Here we're looking for the biaxial strain in the (001) plane that gives SnCO4 (I-4) a density of 4.072 g/cm³, within 0.003 g/cm³. The calculations are done with PBE in VASP. The runs are limited to -2.4, -1.2, 0, +1.2 and +2.4 %, with nothing in between.

Our first run is at 0 %, and it comes out at 4.101 g/cm³. We know that stretching a crystal usually lowers its density. With the current value too high, the sensible next step is +1.2 %, and that gives 4.081 g/cm³. Good direction, so we keep going to +2.4 %, which gives 4.064 g/cm³. The target of 4.072 g/cm³ lies between the results for +1.2 % and +2.4 %, which are neighbouring settings, but neither one is within the tolerance. The closer of the two is +2.4 %, at 4.064 g/cm³. A straight line between the two results would hit the target at about +1.8 %.